# Search among crystals of space group P-6m2 for a given volume per atom

Target volume per atom: 22.352 Å³, within 0.500 Å³. Candidates: 10 crystals of space group P-6m2. Calculated one by one, vdW-DF-cx, SIESTA. Candidates and their mean atomic mass, known in advance:

| candidate | mean atomic mass (u) |
|---|---|
| ZrMoTe2S2 | 84.4 |
| ZnPbS2 | 84.2 |
| WSnSe4 | 103.1 |
| WMoSe4 | 99.3 |
| ZnSiN2 | 30.4 |
| ZnGeN2 | 41.5 |
| VInP2I2 | 80.3 |
| GaBN2 | 27.1 |
| ZnSnN2 | 53.0 |
| TaWSe2S2 | 97.8 |

We pick using a trend seen before in crystals of space group P-6m2. Those with a higher mean atomic mass mostly have a larger volume per atom. The trend is not assumed beyond crystals of space group P-6m2. Run 1 is WMoSe4. Its volume per atom comes out at 20.699 Å³. Under target, so higher mean atomic mass next. Candidate WSnSe4, mean atomic mass 103.1 u. Result: 22.672 Å³. So this crystal meets the target of 22.352 Å³. Search finished after two runs.